The mean nearest-neighbour distance of AlGaInP3 (P3m1) versus the biaxial strain in the (0001) plane, and where it meets the target

Which biaxial strain in the (0001) plane brings the mean nearest-neighbour distance of AlGaInP3 (P3m1) to 2.3967 Å, give or take 0.0010 Å? The calculations below, done with PET-OMat-S in UPET, settle it. Runs were only possible at -2, -1, 0, +1 and +2 %, so the answer is limited to those points.

I began at 0 % and got 2.4089 Å. Here the physics helps: stretching a crystal usually moves its atoms apart. With the current value too high, the search moves to -1 %, giving 2.4030 Å. Drawing a straight line through the last two points puts the target near -2.1 %. At -2 %, the closest setting available, the result is 2.3971 Å. Close enough: the result is within tolerance, and three runs were needed in total.

The full list of runs, kept in the order they were carried out, is below.

| strain (%) | mean nearest-neighbour distance (Å) |
|---|---|
| 0 | 2.4089 |
| -1 | 2.4030 |
| -2 | 2.3971 |